We want to find the biaxial strain in the (100) plane at which the in-plane stress of GaInSbAs (Pmm2) comes to 1.3 GPa, to within 0.2 GPa, and use PBEsol calculations in ABINIT 10.8.3 for this purpose. It is worth keeping in mind that the runs are limited to a fixed set of settings, namely -2.4, -1.2, +1.2 and +2.4 %.

The search begins at -1.2 %, where the value is -1.3 GPa. As more stretching needs more tensile stress, and the present value is too low, the search moves towards +2.4 %. With this setting we obtain 2.4 GPa. A linear estimate based on the last two runs places the target at roughly +1.3 %. At +1.2 %, the closest setting we can use, the result is 1.3 GPa. This agrees with the target within the tolerance, which concludes the search.